**Search for a given band gap in crystals that contain aluminium**

Question: which of 13 crystals that contain aluminium has a band gap of 5.947 eV, within 0.200 eV? The band gap is calculated with mBJ in VASP 6.6.1, one candidate at a time. Before these calculations, the crystal structures had been relaxed with PBEsol.

Below, the mean atomic mass of each candidate, known in advance.

```
candidate  structure  mean atomic mass (u)
TaAlO4       P-42_1m                 45.32
AlGaO3           R-3                 28.94
LuAlO3         P-3m1                 49.99
AlGa4P5          I-4                 46.07
AlGaSbAs        Pmm2                 73.35
AlGaCu2O4       P2/m                 35.97
SrHfAl2O6        R32                 41.61
ScAlGa2N4       P2/m                 33.43
AlGa4Sb5         I-4                 91.47
Al4Sb2AsP         Pm                 57.17
Al3Ga4As7         C2                 63.16
Al3As2P         Imm2                 43.63
AlGa2P3         Imm2                 43.23
```

The choice is guided by earlier results for crystals that contain aluminium: a higher mean atomic mass has mostly come with a smaller band gap.

SrHfAl2O6 comes first. Its band gap is 5.150 eV. To go up, the next choice is ScAlGa2N4, whose mean atomic mass of 33.43 u is lower. It gives 2.772 eV. Against the rule of thumb, ScAlGa2N4 lands further from the target. The mean atomic mass alone does not decide the result, and the search continues. Since the result falls short of the target, the next candidate is chosen with a lower mean atomic mass. This is AlGaO3, with a mean atomic mass of 28.94 u, and its calculation yields 6.051 eV. This crystal is the one the search was looking for.